The share of As replaced by N at which GaIn5As6 (Cm) reaches a given lattice parameter a

At what share of As replaced by N does the lattice parameter a of GaIn5As6 (Cm) come to 6.80 Å, within 0.08 Å? This is answered by calculations with PBE, carried out in VASP. Calculations exist at 0, 33.3, 66.7, 83.3 and 100 %. Settings in between were not run.

The first run, at 0 %, gives 7.49 Å. The search started at one end of the available settings. That first value is too high, so the remaining candidates all lie on one side, and 33.3 % comes next. Its result is 7.00 Å.

The last step went the right way but not far enough, so the next run is at 83.3 %, further on. It gives 6.29 Å. One of the runs at 33.3 % and 83.3 % is above the target and the other below, so 66.7 % is tried next. It gives 6.58 Å. The search ends without a match. Of the available settings, 33.3 % and 66.7 % are neighbours, and their results fall on either side of 6.80 Å. Neither lies within the tolerance. The nearer one is 33.3 %, at 7.00 Å. Interpolating linearly between them gives about 49 % for the target.